For InN (wurtzite), which biaxial strain in the (0001) plane brings the volume per atom to 15.67 Å³, within 0.04 Å³? Each trial is a PBEsol calculation in Quantum ESPRESSO 7.5. The available settings are 0, +1.5, +3 and +4.5 %. There are no runs at any other setting.

The first run is at +4.5 % and gives 16.16 Å³.

We know that stretching a crystal usually gives it more volume. With the current value too high, that points to +3 %, and the run there gives 15.93 Å³.

On a straight line through the last two results, the target sits at about +1.3 %. At +1.5 %, the nearest setting, we get 15.67 Å³.

That is close enough to 15.67 Å³, within the tolerance, so the search ends after three runs.